**Exercise: searching crystals of four elements for a wanted minimum direct gap**

Exercise: which of 12 crystals of four elements has a minimum direct gap of 1.74 eV, within 0.09 eV? The minimum direct gap is calculated with PBE+U in GPAW 26.7.0, one candidate at a time. The structures used here come from an earlier relaxation with PBE. The table lists the known mean atomic mass of each candidate.

| candidate | structure | mean atomic mass (u) |
|---|---|---|
| K2TaNbO6 | R3m | 44.8 |
| HfMn2SnO6 | R3 | 50.3 |
| TaNbAg2O6 | R3 | 58.6 |
| GaInCu2O4 | P-3m1 | 47.0 |
| KV2SbO8 | R-3 | 32.6 |
| AlInCu2O4 | P-3m1 | 41.6 |
| ScAlCu2O4 | P-3m1 | 32.9 |
| Rb3K3Ag2O2 | P-4m2 | 62.1 |
| MgCd2SnO4 | Pmm2 | 54.0 |
| NbAlSn2O6 | P4/mmm | 45.3 |
| ScAlCu2O4 | P2/m | 32.9 |
| K3LiCr2O8 | P-3m1 | 25.4 |

Among crystals of four elements, a higher mean atomic mass mostly goes with a smaller minimum direct gap. This is known from earlier results, and it guides our choice.

First we calculate K3LiCr2O8. This gives 3.10 eV. We are too high. A crystal with a higher mean atomic mass should help. AlInCu2O4 has 41.6 u and gives 1.81 eV. The search ends here, since this crystal is the one we looked for.